Calculations with PBEsol in the unnamed code, carried out for one candidate at a time, are used to find which of 9 crystals of the CdI2 type has a longitudinal speed of sound of 6.293 km/s within 0.100 km/s. Earlier calculations give the mean nearest-neighbour distance of each candidate, as listed in the following table.

\begin{tabular}{lr}
\hline
candidate & mean nearest-neighbour distance (Å) \\
\hline
Cu2Ir & 2.540 \\
Al2Co & 2.427 \\
LiAg2 & 2.760 \\
TaMo2 & 2.734 \\
Nb2C & 2.180 \\
W2C & 2.113 \\
LiAu2 & 2.685 \\
PtRu2 & 2.609 \\
LiCu2 & 2.525 \\
\hline
\end{tabular}

Among crystals of the CdI2 type, a larger mean nearest-neighbour distance has in earlier results mostly gone together with a lower longitudinal speed of sound, and the selection follows this relation. The search begins with LiAu2, whose longitudinal speed of sound comes out as 3.232 km/s. Since the result is too low, Nb2C is chosen next for its smaller mean nearest-neighbour distance (2.180 Å). Its calculation yields 6.251 km/s. This crystal thus meets the target of 6.293 km/s within the tolerance and ends the search after two runs.